For BaCdSb2 (I4/mmm), the density depends on the biaxial strain in the (001) plane. We look for the setting that gives 6.891 g/cm³, within 0.020 g/cm³, using PBEsol in VASP. Not every setting can be computed. The runs are limited to -4.5, -3, -1.5 and 0 %.

We start at 0 %. The result is 6.677 g/cm³. Here the result is too low. Since stretching a crystal usually lowers its density, we can tell where to look rather than guess. The next run uses -1.5 %, and it yields 6.783 g/cm³. A linear estimate from the last two runs puts the target at about -3.0 %. The closest setting we can use is -3 %, and it gives 6.894 g/cm³. That is close enough to 6.891 g/cm³, and we can stop here.